### Selecting among crystals that contain ruthenium by degree of spin polarisation near the Fermi level

Among 10 crystals that contain ruthenium, we seek one with a degree of spin polarisation near the Fermi level of 96.2 %, allowing a deviation of 4.0 %. Each candidate is calculated separately with PBEsol, using VASP.

The following table lists the candidates together with their mean atomic masses, which were available beforehand.

\begin{tabular}{lrr}
\hline
candidate & structure & mean atomic mass (u) \\
\hline
Ni3Ru5 & Im-3m & 85.2 \\
NiCu2Ru & P4/mmm & 71.7 \\
TiRuPb2O6 & I4/m & 65.9 \\
Ca2RuSnO6 & I4/m & 39.6 \\
LaRuBi2O6 & R3 & 75.4 \\
LaGdRu4Si4 & Cmmm & 81.3 \\
HgRu4Pb & P-6m2 & 135.3 \\
Co2Ru & P-3m1 & 73.0 \\
TaCo2Ru2Mo & Imm2 & 99.5 \\
Co2NiRu & P-6m2 & 69.4 \\
\hline
\end{tabular}

Since earlier results for crystals that contain ruthenium show that those with a higher mean atomic mass mostly have a lower degree of spin polarisation near the Fermi level, the mean atomic mass served as a guide in choosing the next candidate. A first calculation, for Ni3Ru5, returns 20.1 %. Since the value lies below the target, the search moves to a lower mean atomic mass and takes Ca2RuSnO6 (39.6 u), which yields 99.8 %. With this the search ended, since this crystal meets the target of 96.2 %, after two runs in total.